Here the question was which of 10 crystals of three elements reaches an elastic constant C13 of 87.5 GPa, to within 3.0 GPa. The candidates were done one after another with r2SCAN in VASP. Earlier calculations give the mean nearest-neighbour distance for every candidate, listed here:

<table>
<tr><th>candidate</th><th>structure</th><th>mean nearest-neighbour distance (Å)</th></tr>
<tr><td>Cd3BN3</td><td>P4/mmm</td><td>1.895</td></tr>
<tr><td>Mg4SiGe</td><td>P4/mmm</td><td>2.744</td></tr>
<tr><td>Cd4SeS3</td><td>P3m1</td><td>2.560</td></tr>
<tr><td>BeSnP2</td><td>I-42d</td><td>2.278</td></tr>
<tr><td>ThGeO4</td><td>I4_1/amd</td><td>1.860</td></tr>
<tr><td>Cd6Se5S</td><td>R3</td><td>2.613</td></tr>
<tr><td>YScO3</td><td>R-3</td><td>2.117</td></tr>
<tr><td>AlGa2N3</td><td>P3m1</td><td>1.917</td></tr>
<tr><td>SiSnC2</td><td>P6_3mc</td><td>1.950</td></tr>
<tr><td>Sn3SeS2</td><td>P-3m1</td><td>2.927</td></tr>
</table>

Earlier results for crystals of three elements show that those with a larger mean nearest-neighbour distance mostly have a lower elastic constant C13. That gives a sensible way to choose which candidate to try. Starting with Cd4SeS3, the calculated elastic constant C13 is 43.0 GPa. The value is too low. Going to a smaller mean nearest-neighbour distance leads to SiSnC2 at 1.950 Å, which gives 62.1 GPa. The result is below the target. I therefore moved to a crystal with a smaller mean nearest-neighbour distance, namely ThGeO4 (1.860 Å), which gives 120.3 GPa. Drawing a straight line through the last two points, the target should lie near a mean nearest-neighbour distance of 1.911 Å. The closest remaining candidate is AlGa2N3 at 1.917 Å, which gives 86.5 GPa. That is close enough to 87.5 GPa, so the search stops with this crystal.